Worked example: searching crystals that contain lanthanum for a target formation energy

Our goal is a crystal with a formation energy of -0.51 eV/atom, allowing 0.10 eV/atom either way. There are 12 crystals that contain lanthanum to choose from, and each calculation, done with PBEsol in the unnamed plane-wave code, covers one of them. To guide the choice, we use the mean atomic mass, which is known for all candidates:

\begin{tabular}{lrr}
\hline
candidate & structure & mean atomic mass (u) \\
\hline
La2O3 & R-3c & 65.2 \\
La2HfFeS6 & Fm-3m & 70.5 \\
LaPrZn6Si4 & P6/mmm & 65.4 \\
LaSc2F9 & Cmmm & 33.3 \\
LaMnZn2 & P4/mmm & 81.2 \\
NaLaZrHfO6 & Cm & 52.8 \\
Na2La2Sn3O10 & I4/mmm & 49.4 \\
LaVO4 & I4\_1/a & 42.3 \\
LaIn2 & P6\_3/mmc & 122.8 \\
La3Sb2S & P-3m1 & 115.4 \\
LaGa2Pd2 & I4/mmm & 98.2 \\
La2HSe2F & P-6m2 & 76.0 \\
\hline
\end{tabular}

For crystals that contain lanthanum, earlier results show the mean atomic mass and the formation energy mostly rising together, so a higher mean atomic mass suggests a higher formation energy. That guides our choice.

Our first calculation is for NaLaZrHfO6, and it gives a formation energy of -3.26 eV/atom.

Since the result is too low, La3Sb2S comes next. Its mean atomic mass of 115.4 u is higher. The calculation gives -1.56 eV/atom.

This is too low, so a crystal with a higher mean atomic mass is chosen next: LaIn2, with a mean atomic mass of 122.8 u. It gives -0.55 eV/atom.

The result is close enough, so the search can stop here with this crystal.